# The lattice parameter a of ScPdSb (half-Heusler) as a function of share of Pd replaced by Pt

The study seeks the share of Pd replaced by Pt at which ScPdSb (half-Heusler) has a lattice parameter a of 6.3115 Å, within 0.0010 Å. We run PBEsol in the unnamed plane-wave code to find it. Runs are available at 0, 25, 50, 75 and 100 % and at no other setting.

The first run, at 75 %, gives 6.3072 Å. Too low so far. Lacking a direction from a single run, we calculate at 25 % and obtain 6.2972 Å.

From the last two runs, a linear estimate puts the target at about 96 %. The run at 100 %, the nearest available setting, returns 6.3118 Å. This is within the tolerance, so the search ends.